Among 12 indium-doped crystals that contain oxygen, I am looking for one with a change in volume per atom of 6.990 %, within 0.200 %. I calculate the change in volume per atom one candidate at a time with PBEsol in the unnamed plane-wave code.

I start from earlier calculations, which give the distance to the site's neighbours for every candidate:

| candidate | crystal structure | defect | mean distance to neighbours (Å) |
|---|---|---|---|
| BaCaW2O8 | I-4 | In-doped, cell of 48 atoms | 2.55 |
| CaCuO2 | P4/mmm | In-doped, cell of 32 atoms | 2.04 |
| CaHgSO | P6_3mc | In-doped, +1.6% biaxial strain in the (0001) plane, cell of 32 atoms | 2.22 |
| Si2N2O | Cmc2_1 | In-doped, cell of 40 atoms | 2.04 |
| SiGeO4 | C222_1 | In-doped, cell of 24 atoms | 2.03 |
| SnSeO4 | Pnma | In-doped, cell of 24 atoms | 2.28 |
| ZnGeO3 | Pnma | In-doped, cell of 40 atoms | 2.11 |
| ZnCdO2 | R-3m | In-doped, cell of 28 atoms | 2.22 |
| ScTaPb2O6 | Amm2 | In-doped, cell of 40 atoms | 2.25 |
| BaLa2PdO5 | P4/mbm | In-doped, cell of 36 atoms | 2.08 |
| Ti2MnCdO6 | Pc | In-doped, cell of 40 atoms | 2.35 |
| Sc6TeO12 | R-3 | In-doped, cell of 38 atoms | 2.18 |

Earlier results for indium-doped crystals that contain oxygen show that those with a larger distance to the site's neighbours mostly have a smaller change in volume per atom, and I used this to guide my choice.

1. The first calculation, for In-doped BaCaW2O8, gives 0.252 %.
2. Since the result is too low, I moved to In-doped ZnGeO3, whose distance to the site's neighbours is smaller at 2.11 Å. The result is 3.132 %.
3. The value is below the target. I therefore chose In-doped SiGeO4, with its smaller distance to the site's neighbours of 2.03 Å, and got 6.970 %.

This crystal meets the target of 6.990 %, and I stopped the search here.